The aim is to find the biaxial strain in the (010) plane at which ZrTiSn2 (Pmn2_1) has a density of 7.732 g/cm³, within 0.006 g/cm³. The density is calculated with LDA in CP2K. Runs are possible only at the following settings: -2.25, -1.5, -0.75 and 0 %.

A first calculation at 0 % gives 7.647 g/cm³. So far the result is too low. It is known that stretching a crystal usually lowers its density. The next setting is therefore -1.5 %, and it yields 7.731 g/cm³. That lies within the tolerance, so no further run is needed. Total: two runs.